Setting the strain normal to the plane of Zn2GaCuTe4 (I-42m) by adjusting the biaxial strain in the (100) plane

I want the biaxial strain in the (100) plane at which Zn2GaCuTe4 (I-42m) has a strain normal to the plane of 1.0 %, to within 0.2 %. To find it, I run r2SCAN calculations in the unnamed code. Runs are only possible at -1.6, -0.8, +0.8 and +1.6 %.

I start at +0.8 %, which gives −0.9 %. With the value too low, I use the fact that a crystal that is stretched in a plane usually gets thinner across it and pick −0.8 % next. This gives 0.9 %. This satisfies the tolerance, so no further run is needed.